GaInH6N2F6 (Cm): the biaxial strain in the (001) plane required for a given strain normal to the plane

It was to be found at which biaxial strain in the (001) plane the strain normal to the plane of GaInH6N2F6 (Cm) comes to -0.73 %, within 0.20 %. For this, calculations were run with r2SCAN in VASP. The answer has to be looked for among -2, -1, +1 and +2 %, since runs are possible at these settings only.

The first run, at +2 %, gave -1.69 %. Because the result so far was too low and a crystal that is stretched in a plane usually gets thinner across it, -1 % was chosen next. It gave 0.84 %.

The last two runs, joined by a straight line, reach the target at about +0.9 %. The run at +1 %, the nearest available setting, gave -0.83 %. The tolerance is met by this value, so the search was concluded.

A complete list of the runs is given below, in chronological order.

```
strain (%)	normal strain (%)
2	-1.69
-1	0.84
1	-0.83
```